This section identifies which of 12 crystals of two elements reaches a density of 7.7 g/cm³ to within 0.4 g/cm³. Each candidate is calculated in turn with BLYP in the unnamed code. The mean atomic mass of each candidate is already known and is listed below.

```
candidate          mean atomic mass (u)
YHg (CsCl type)                  144.75
HfN (rock salt)                   96.25
TiC (rock salt)                   29.94
ScAs (rock salt)                  59.94
TiNi (CsCl type)                  53.28
Ag2O (Pn-3m)                      77.25
RbBr (CsCl type)                  82.69
Ta3N (P-3m1)                     139.21
YRh (CsCl type)                   95.91
OsSi (CsCl type)                 109.16
TiH (rock salt)                   24.44
GaP (zinc blende)                 50.35
```

Earlier results for crystals of two elements show that those with a higher mean atomic mass mostly have a higher density. This guides the choice of candidates.

We start with ScAs, which gives 4.6 g/cm³. This is below the target, so a crystal with a higher mean atomic mass is next: YRh, with 95.91 u. It gives 7.5 g/cm³. This crystal meets the target, and no further candidates are examined.